Which of the crystals that contain tantalum has the wanted formation energy

Our target is a formation energy of -3.0763 eV/atom, with a tolerance of 0.1000 eV/atom, somewhere among 12 crystals that contain tantalum. We calculate the candidates one by one with PBEsol in Quantum ESPRESSO 7.5. The table below lists the mean nearest-neighbour distance of every candidate, as known from earlier calculations.

| candidate | structure | mean nearest-neighbour distance (Å) |
|---|---|---|
| Ta2Mo3C5 | P-6m2 | 2.1898 |
| LaTi2TaO8 | I-4m2 | 1.8769 |
| TiTaSiC | R3m | 2.2687 |
| HfTa3 | P-6m2 | 2.9123 |
| TiTa2CN2 | P-3m1 | 2.1576 |
| Hf2TaWC4 | C2/m | 2.2216 |
| Li2TaNbO6 | Pmm2 | 1.9285 |
| TaVMoC2 | R3m | 2.0981 |
| HfTaVC2 | R3m | 2.1455 |
| TaNb4N5 | R-3m | 2.1817 |
| Ba3SrTa2O9 | P-3m1 | 2.1689 |
| Ta2CuIr | I4/mmm | 2.7645 |

Earlier results for crystals that contain tantalum show that those with a larger mean nearest-neighbour distance mostly have a higher formation energy. This guides which candidate to try next.

For the first candidate, TaNb4N5, the calculation gives -1.1843 eV/atom. The result is above the target. We move to a crystal with a smaller mean nearest-neighbour distance, LaTi2TaO8 at 1.8769 Å, and obtain -3.0425 eV/atom. This is the crystal the search was looking for.